The question is which of 10 crystals that contain scandium has a longitudinal speed of sound of 6.4 km/s, within 0.2 km/s. We calculate the longitudinal speed of sound with PET-OMAD-S in UPET 0.3.1, one candidate at a time. We start from the mean nearest-neighbour distance of each candidate, which earlier calculations provide:

```json
[
  {"candidate": "LuScInN3", "structure": "Imm2", "mean nearest-neighbour distance (Å)": 2.265},
  {"candidate": "ScSnSe2I", "structure": "I-4m2", "mean nearest-neighbour distance (Å)": 2.733},
  {"candidate": "LaSc6AlN8", "structure": "C2/m", "mean nearest-neighbour distance (Å)": 2.142},
  {"candidate": "Sc3InC", "structure": "Pm-3m", "mean nearest-neighbour distance (Å)": 2.438},
  {"candidate": "Sc2Al3Ga3N8", "structure": "Pm", "mean nearest-neighbour distance (Å)": 1.932},
  {"candidate": "Sc4Cu3Ag", "structure": "Im-3m", "mean nearest-neighbour distance (Å)": 2.821},
  {"candidate": "Sc3GaN4", "structure": "Pm-3m", "mean nearest-neighbour distance (Å)": 2.210},
  {"candidate": "Sc2PC2", "structure": "I4/mmm", "mean nearest-neighbour distance (Å)": 1.924},
  {"candidate": "ScNbSiGeTe8", "structure": "Cm", "mean nearest-neighbour distance (Å)": 2.714},
  {"candidate": "Sc3Ni2Pt", "structure": "P-3m1", "mean nearest-neighbour distance (Å)": 2.711}
]
```

Earlier results for crystals that contain scandium show that those with a larger mean nearest-neighbour distance mostly have a lower longitudinal speed of sound. We use this to guide the choice of candidates. For the first candidate, Sc3GaN4, the result is 8.9 km/s. Since the value is too high, we picked Sc3Ni2Pt, which has a larger mean nearest-neighbour distance of 2.711 Å. The result is 4.8 km/s. A straight line through the last two results puts the target at a mean nearest-neighbour distance of about 2.515 Å. Of the remaining candidates, Sc3InC (2.438 Å) comes nearest, and it gives 6.6 km/s. That matches the target of 6.4 km/s within the tolerance, and the search ends after three runs.